A bulk modulus of 89 GPa, within 2 GPa, is looked for among 8 crystals that contain magnesium. Candidates are calculated singly with PBEsol in SIESTA.

The volume per atom of each candidate, known from earlier calculations, is listed in the table below.

```
candidate,structure,volume per atom (Å³)
Sr4MgZnN4,Cmmm,19.18
Mg3Hg2Se5,I-4m2,27.99
Mg2CdCu,Heusler,17.64
Lu2MgGa,Heusler,21.83
MgIn2Sn,Cmmm,24.73
CaMgCuS3,P-62m,20.46
Mg2CdAg,Heusler,19.01
MgZnO2,P4/mmm,9.59
```

The candidates were chosen with the help of a trend seen in earlier results for crystals that contain magnesium: where the volume per atom is larger, the bulk modulus is mostly lower.

A first calculation for MgZnO2 yields 177 GPa.

The result is above the target. CaMgCuS3, whose volume per atom is larger (20.46 Å³), is calculated next, and 63 GPa is obtained.

The linear estimate from the last two results is a volume per atom of about 17.98 Å³. The remaining candidate nearest to that is Mg2CdCu, at 17.64 Å³, and it gave 67 GPa.

Search outcome: no match. According to the guiding rule and the values computed so far, the wanted crystal should have a volume per atom in the range 9.59 Å³ to 17.64 Å³. No candidate left untested falls within this range. The closest value, 67 GPa, was given by Mg2CdCu.